Our goal is a band gap of 1.393 eV, within 0.050 eV, among 13 crystals that contain sulfur. We run HSE06 in PySCF on one candidate at a time. The geometries come from an earlier relaxation with PBE+D3(BJ).

For every candidate, the mean atomic mass is known beforehand and listed here.

| candidate | structure | mean atomic mass (u) |
|---|---|---|
| AlAuSeS | Pmm2 | 84 |
| CdS | zinc blende | 72 |
| SeS2 | C2 | 48 |
| W2TeS3 | P3m1 | 99 |
| Hf2Se3S | P3m1 | 104 |
| PtSnS4 | P2/m | 74 |
| WMoTeSeS2 | P3m1 | 92 |
| ZrS2 | CdI2 type | 52 |
| MoS2 | R3m | 53 |
| MoTeS | P-3m1 | 85 |
| HfSeS | P6_3mc | 97 |
| SnSeS | P-3m1 | 77 |
| WMoSe2S2 | P3m1 | 84 |

For crystals that contain sulfur, earlier results suggest that the mean atomic mass and the band gap move in opposite directions: a higher mean atomic mass mostly means a smaller band gap. The choice of candidate follows this rule.

The search begins with MoS2. Its band gap is 1.284 eV. Too low. We pick SeS2, whose mean atomic mass is lower at 48 u, and obtain 2.229 eV. The last two results give a linear estimate of about 52 u for the mean atomic mass. Of the crystals still left, ZrS2 is closest at 52 u. Its result is 1.370 eV. This is the crystal we were looking for, so the search stops here.